Searching films that contain sulfur for a given maximum atomic spin moment

I wanted one of 9 films that contain sulfur with a maximum atomic spin moment of 2.717 μB, within 0.100 μB. The candidates were calculated one by one with r2SCAN in the unnamed code. The crystal structures were relaxed beforehand with a different method, PBEsol.

For each candidate, the density of states near the Fermi level is already available from earlier calculations:

```
candidate       crystal structure                    film  DOS within 0.2 eV of the Fermi level (states/eV per atom)
CoS2(001)                    Pa-3                   8.1 Å                                                       0.27
Ti2Ru2SO7(010)                  –  13 Å, S at the surface                                                       0.52
Ti3SO5(110)                     –  10 Å, S at the surface                                                       0.12
V5S2O8(100)                     –  11 Å, S at the surface                                                       0.36
Ti2Nb2SO7(100)                  –  13 Å, S at the surface                                                       0.36
V2SO3(100)                      –   9 Å, S at the surface                                                       0.28
MnFeSeS(11-20)                R3m                   5.2 Å                                                       0.29
Hf2V2SO7(010)                   –  13 Å, S at the surface                                                       0.27
TiCr2S4(001)                 C2/m                  15.8 Å                                                       0.57
```

Looking at earlier results for films that contain sulfur, those with a higher density of states near the Fermi level tend to have a larger maximum atomic spin moment. I used that to pick candidates. The first calculation is for V5S2O8(100). It gives 1.074 μB. That's too low, so next is a crystal with a higher density of states near the Fermi level: TiCr2S4(001), at 0.57 states/eV per atom. It gives 2.705 μB. This crystal fits 2.717 μB, which means the search is over after two runs.